Finding the pressure at which RuO2 (rutile) reaches a given density

We want to find the pressure that brings the density of RuO2 (rutile) to 7.034 g/cm³, with a tolerance of 0.006 g/cm³, using PBE calculations in VASP. Runs are available only at 0, 1.5, 3 and 4.5 GPa, and no intermediate settings may be used.

Starting at 0 GPa, we find 6.918 g/cm³.

So far the value is too low. Since pressure raises the density, the next setting should lie on the side that corrects this, and we therefore try 3 GPa, which gives 6.998 g/cm³.

From a linear estimate through the last two runs, the target should lie near 4.3 GPa. The closest setting on offer is 4.5 GPa, which gives 7.037 g/cm³.

This is within the tolerance of the target, so the search ends here.

The runs discussed so far are gathered here, listed in the order in which they were performed.

| pressure (GPa) | density (g/cm³) |
|---|---|
| 0 | 6.918 |
| 3 | 6.998 |
| 4.5 | 7.037 |